# Searching crystals of four elements for a wanted minimum direct gap

Goal: a minimum direct gap of 2.00 eV, within 0.10 eV, among 11 crystals of four elements. The minimum direct gap comes from optB88-vdW calculations in VASP, one candidate at a time. Structural relaxation was done beforehand with r2SCAN.

Each candidate's mean atomic mass is already available and appears in the table below.

\begin{tabular}{lrr}
\hline
candidate & structure & mean atomic mass (u) \\
\hline
Ba2HfTiO6 & P4/mmm & 60 \\
SrCaCd4As4 & C2/m & 88 \\
K2TeOF4 & Cmcm & 37 \\
Ca2HfTiO6 & P4/mmm & 40 \\
CuAg2PS4 & I-4 & 55 \\
LaZrNO2 & I2\_12\_12\_1 & 55 \\
LaYGa2O6 & I-42m & 46 \\
Sr2HfTiO6 & P4/mmm & 50 \\
NbIn2SbO8 & Cm & 48 \\
K3NaSe2O6 & P-3 & 33 \\
Ag6AsPS6 & R3 & 68 \\
\hline
\end{tabular}

Among crystals of four elements, the mean atomic mass and the minimum direct gap have mostly moved in opposite directions in earlier results: where the mean atomic mass is higher, the minimum direct gap is usually smaller. The search uses this as a guide.

I start with K3NaSe2O6, which gives 4.71 eV.

Since the value is too high, a higher mean atomic mass is needed. Ba2HfTiO6 has 60 u and gives 1.96 eV.

That matches the target of 2.00 eV, and the search stops after two runs.